The aim is to find the share of Pb replaced by Ba at which the density of PbO (Pbcm) reaches 7.0 g/cm³, within 0.2 g/cm³. Calculations with HSE06+D3 in VASP are used to answer this. Calculations are available only at the settings 0, 25, 50, 75 and 100 %.

Starting at 0 %, the calculation produces 9.2 g/cm³. First run: extreme setting, value too high. Only the settings on one side remain, so 50 % comes next. Result: 8.0 g/cm³.

A straight line fitted to the previous two runs crosses the target at about 92 %. The next calculation uses the closest available setting, 100 %, and yields 6.1 g/cm³. A straight line through the last two runs reaches the target at about 76 %. The nearest available setting is 75 %, which gives 7.0 g/cm³. The result falls within the tolerance, which ends the search after four runs.